We want to find the thickness of a film with (10-10) faces at which the ionisation energy of InAs (wurtzite) reaches 4.823 eV, within 0.008 eV. To answer this, we run PBE+D3(BJ) calculations in VASP 6.6.1. All structures had first been relaxed with PBEsol, and the calculations were then done on those structures. The settings open to us are limited to 3.7, 7.4, 11.2 and 14.9 Å, so only these can be considered.

Our starting point is 3.7 Å. There the result is 5.006 eV. Too high at the first, end-of-range setting. That leaves settings on one side only. The next, 7.4 Å, gives 4.879 eV. That step helped, though not enough, so we continue to 11.2 Å. The result there is 4.840 eV. Since the last step went the right way without going far enough, we take 14.9 Å, further along. It yields 4.820 eV. This value is close enough to the target, so the search is finished.